## The density across crystals of space group P2/m that contain sulfur: looking for a given value

There are 14 crystals of space group P2/m that contain sulfur to choose from. The target is a density of 5.714 g/cm³, with a tolerance of 0.100 g/cm³. The candidates are calculated one after another with r2SCAN+D3(BJ) in VASP. The table below shows the known mean atomic mass of each candidate.

```
candidate	mean atomic mass (u)
TiPtS4	62
Sb4Te4SeS	111
ZrNbTe2S2	84
GeSn3S8	57
Zr2TeSeS2	76
TaV2ReS8	60
HfPtS4	84
ZrSiS4	41
Hf3NbS8	74
HfSnSe2S2	87
NbTeS	84
TaPt2SnS8	79
TaPtS4	84
ZrPtS4	69
```

Among crystals of space group P2/m that contain sulfur, a higher mean atomic mass mostly goes with a higher density. This is known from earlier results. It helps us choose the next candidate.

1. The search begins with HfPtS4. Its density is 6.782 g/cm³.
2. This is too high. The next choice is TiPtS4, which has a lower mean atomic mass of 62 u. Its result is 5.381 g/cm³.
3. Following a linear estimate, the target should lie at a mean atomic mass of about 67 u. No remaining crystal is closer to this than ZrPtS4, at 69 u. Its result is 5.577 g/cm³.
4. From the last two results, a straight line points to a mean atomic mass near 74 u. Among those left, Hf3NbS8 has the closest value, 74 u. The calculation gives 5.724 g/cm³.

The target of 5.714 g/cm³ is met within the tolerance. The search over crystals took four runs.